Choosing the strain along [001] under uniaxial stress at which Si5GeN8 (Pm) attains a required minimum direct gap

For Si5GeN8 (Pm), which strain along [001] under uniaxial stress gives a minimum direct gap of 4.33 eV, within 0.01 eV? We answer this with calculations in tblite, using GFN1-xTB. Runs are possible at -2.25, -1.5, -0.75 and 0 % and at no other settings.

Starting at 0 %, we obtain 4.12 eV. With the first run already at an end of the range and its value too low, there was just one direction left to go. Moving that way to -0.75 % gave 4.20 eV. A straight line through the last two runs reaches the target at about -1.97 %. The nearest available setting is -2.25 %, which gives 4.33 eV. This is within the tolerance of the target, and the search is complete.